## Finding the strain along [010] under uniaxial stress that gives TiTa2WSi4 (Pmm2) a desired mean nearest-neighbour distance

Suppose we need the mean nearest-neighbour distance of TiTa2WSi4 (Pmm2) to be 2.6157 Å, within 0.0009 Å. Calculations with r2SCAN in VASP 6.6.1 tell us which strain along [010] under uniaxial stress achieves this. Calculations are available only at the following settings: -1, -0.5, 0, +0.5 and +1 %.

At 0 %, the first run gives 2.6114 Å. The value so far is too low. Since stretching a crystal usually moves its atoms apart, the next setting to try is +0.5 %, which gives 2.6160 Å. That is close enough to the target of 2.6157 Å, and the search stops.